The target is a minimum direct gap of 3.640 eV, with a tolerance of 0.100 eV. We compute candidates from 15 crystals that contain magnesium one after the other, using PBEsol in VASP.

The table below lists the volume per atom of each candidate from earlier calculations.

```
candidate,structure,volume per atom (Å³)
Mg4CdS5,P3m1,22.97
BaCaMg4Bi4,P2/m,31.45
KLaMgH6,P3m1,11.34
MgZnAsI,P3m1,29.37
MgZn3Se4,R3m,23.33
Mg4SbNCl2,I-4m2,19.40
MgPb2S3,P-3m1,22.92
Mg4HgSe2S3,R3m,24.49
MgZnHg2Te4,Pmm2,32.56
SrMg2Sb2,P-3m1,29.71
MgZnF4,Cmmm,11.29
Mg4Te3Se,P3m1,31.47
Mg6ZnO7,I4/mmm,9.39
MgZn2O3,Immm,9.62
Mg2NF,I4_1/amd,10.95
```

Among crystals that contain magnesium, a larger volume per atom has mostly gone together with a smaller minimum direct gap in earlier results, and the search makes use of this.

We start with SrMg2Sb2. The calculation gives 1.518 eV. Too low. Next comes Mg4SbNCl2, with a smaller volume per atom of 19.40 Å³. We obtain 0.649 eV. The rule of thumb fails for Mg4SbNCl2, so more than the volume per atom matters here. We go on with the search. To raise the result, we pick Mg6ZnO7, whose volume per atom is smaller at 9.39 Å³. The calculation gives 3.700 eV. With its value inside the tolerance around the target of 3.640 eV, this crystal completes the search after three runs.